**Search among crystals that contain lutetium for a crystal with a given band gap**

We search 15 crystals that contain lutetium for a band gap of 6.0 eV, within 0.2 eV, with one r2SCAN calculation in VASP per candidate. All crystal structures were relaxed beforehand with PBEsol.

Each candidate's mean atomic mass, already known, is listed in the table.

| candidate | structure | mean atomic mass (u) |
|---|---|---|
| LuYO3 | P6_3/mmc | 62.4 |
| LuYAu2Bi4 | P4mm | 186.7 |
| LuSc2N3 | P-3m1 | 51.2 |
| CsLuScAsC | P4mm | 88.0 |
| LuRh2 | cubic Laves | 126.9 |
| RbLuSe2 | R-3m | 104.6 |
| Lu2TaNbO8 | P2 | 62.6 |
| LuRuB | P-62m | 95.6 |
| Lu6AlGaC2 | P4/mmm | 117.1 |
| LuAl3O6 | R3 | 35.2 |
| Lu4Ag2AuPt | R-3m | 163.5 |
| LuYPt2Sb2 | P-4m2 | 149.6 |
| LuPtBi | half-Heusler | 193.0 |
| Lu4CdPt | F-43m | 167.9 |
| Lu2O3 | P-3m1 | 79.6 |

Since earlier results for crystals that contain lutetium show that a higher mean atomic mass mostly goes with a smaller band gap, the choice follows this trend.

First, LuPtBi is calculated, giving 0.0 eV. Since the result is too low, we turn to a lower mean atomic mass and take LuSc2N3 (51.2 u). It gives 0.4 eV. A lower mean atomic mass should raise the result, so LuAl3O6 (35.2 u) is calculated next, giving 6.1 eV. This result is within tolerance of the target, so this is the crystal sought.